The aim is to establish, by PBE calculations in SIESTA, the biaxial strain in the (0001) plane at which the band gap of MgZn2In2O6 (R3m) equals 0.87 eV to within 0.01 eV. Calculations can only be run at the following settings: 0, +0.8, +1.6 and +2.4 %.

Starting at 0 %, the value obtained is 0.91 eV. Because the first setting was at the edge of the range and its value was too high, the remaining settings all lie in one direction. +1.6 % follows and returns 0.81 eV.

The last two runs, joined by a straight line, point to about +0.64 %. The run at +0.8 %, the nearest available, gives 0.86 eV. The result is within tolerance of the target of 0.87 eV, and the search closes here.